At which biaxial strain in the (010) plane does the minimum direct gap of Ba2SrTi3O9 (Amm2) come to 2.0 eV, to within 0.1 eV? Calculations with PBEsol in CP2K 2026.2 are used to answer this. Calculations are available only at the following settings: -4.5, -3, -1.5 and 0 %.

A first calculation at 0 % returns 2.4 eV. At the extreme setting used first, the value was too high. This leaves only the settings on one side to be tried. The run at -1.5 % gives 2.3 eV. Since the value approached the target without reaching it, the next setting, -3 %, lies further in the same direction. The result is 2.2 eV. The change went the right way but fell short of the target. The setting is therefore moved further, to -4.5 %, where the result is 2.0 eV. This value meets the target of 2.0 eV within the tolerance, which concludes the search.

The runs described above are listed below in the order in which they were carried out.

| strain (%) | minimum direct gap (eV) |
|---|---|
| 0 | 2.4 |
| -1.5 | 2.3 |
| -3 | 2.2 |
| -4.5 | 2.0 |